## Candidates among films with (10-10) faces that contain silver for a set surface energy

The target is a surface energy of 1.292 J/m² with a tolerance of 0.010 J/m², among 8 films with (10-10) faces that contain silver. Calculations use EAM in LAMMPS 22 Jul 2025, one candidate at a time.

Known mean nearest-neighbour distances from earlier calculations, one per candidate:

| candidate | crystal structure | film | mean nearest-neighbour distance (Å) |
|---|---|---|---|
| Ag2Au7(10-10) | P-31m | 8.6 Å | 2.7483 |
| AgAu(10-10) | R-3m | 5.1 Å | 2.7199 |
| AlAg(10-10) | R-3m | 6.7 Å | 2.7727 |
| Ag(10-10) | hcp | 14.9 Å | 2.8684 |
| Cu2Ag(10-10) | P-3m1 | 4.7 Å | 2.5274 |
| CoAg(10-10) | R-3m | 4.6 Å | 2.5202 |
| NiCu2Ag(10-10) | P-3m1 | 4.6 Å | 2.4910 |
| Ag2Pd7(10-10) | P-31m | 8.3 Å | 2.6875 |

Among films with (10-10) faces that contain silver, a larger mean nearest-neighbour distance has mostly gone with a lower surface energy in earlier results, and the search uses this.

The first calculation, for AgAu(10-10), gives a surface energy of 1.047 J/m². This is too low, so the next candidate has a smaller mean nearest-neighbour distance: CoAg(10-10), at 2.5202 Å. It gives 1.296 J/m². This crystal is the match, and the search concludes.